Calculations with PET-OMat-S in UPET 0.3.1 are made, one candidate after another, to find which of 12 crystals that contain potassium reaches a transverse speed of sound of 3.001 km/s within 0.060 km/s.

Listed below is the volume per atom of each candidate, as found in earlier calculations.

```json
[
  {"candidate": "KBaV2O6", "structure": "Fm-3m", "volume per atom (Å³)": 12.10},
  {"candidate": "KHgCO3F", "structure": "P-6m2", "volume per atom (Å³)": 15.55},
  {"candidate": "KNbH3", "structure": "cubic perovskite", "volume per atom (Å³)": 13.35},
  {"candidate": "K3Zn2HgSb3", "structure": "R32", "volume per atom (Å³)": 34.11},
  {"candidate": "KNa2Sb", "structure": "Heusler", "volume per atom (Å³)": 29.78},
  {"candidate": "K2NaAlAs2", "structure": "Ibam", "volume per atom (Å³)": 28.00},
  {"candidate": "K2Na2PCl", "structure": "Pmn2_1", "volume per atom (Å³)": 29.68},
  {"candidate": "CsK3Cl4", "structure": "R-3m", "volume per atom (Å³)": 35.23},
  {"candidate": "KNiF3", "structure": "cubic perovskite", "volume per atom (Å³)": 13.46},
  {"candidate": "KSbN2O8", "structure": "R-3", "volume per atom (Å³)": 12.32},
  {"candidate": "KAsS2", "structure": "R-3m", "volume per atom (Å³)": 23.52},
  {"candidate": "K2ReI6", "structure": "Fm-3m", "volume per atom (Å³)": 42.39}
]
```

The choice follows a trend seen in earlier results for crystals that contain potassium, in which a larger volume per atom mostly goes with a lower transverse speed of sound.

KBaV2O6 is calculated first and gives 4.559 km/s. The value lies above the target. The search therefore turns to K2NaAlAs2, whose volume per atom of 28.00 Å³ is larger, and obtains 2.283 km/s. A straight line through the preceding two results points to a volume per atom of about 22.98 Å³. The candidate nearest this value is KAsS2 (23.52 Å³), for which 3.017 km/s is obtained. This crystal therefore meets the requirement, and the search ends.